The task is to find the biaxial strain in the (110) plane at which BaLiTeF (P4/nmm) has a density of 5.02 g/cm³, within 0.01 g/cm³. For this, calculations are made with PET-MAD-S 1.6 in UPET. It should be kept in mind that runs are possible at -2.4, -1.6, -0.8 and 0 % and at no other settings.

First, the calculation is run at 0 %, giving 4.89 g/cm³.

So far the result is too low. It is known that stretching a crystal usually lowers its density. Accordingly, -1.6 % is tried next, and 4.98 g/cm³ is obtained.

A linear estimate from the last two runs puts the target at about -2.31 %. Since the nearest setting that can be used is -2.4 %, the next run is made there. It gives 5.02 g/cm³.

The difference from the target, 5.02 g/cm³, is now within the tolerance, so the search can be ended.